The search described below seeks the biaxial strain in the (001) plane at which InP (zinc blende) has a mean nearest-neighbour distance of 2.5494 Å, within 0.0020 Å, with every run done with SevenNet-0 in SevenNet 0.13.0. Runs are available at -4.5, -3, -1.5 and 0 % and at no other settings, which means the setting in question can only be one of these.

The first run, at 0 %, gives 2.5795 Å.

It is known that stretching a crystal usually moves its atoms apart. With the current value too high, this pointed the search toward -3 %, and the run there gave 2.5508 Å.

The result is within the tolerance of the target, which concludes the search.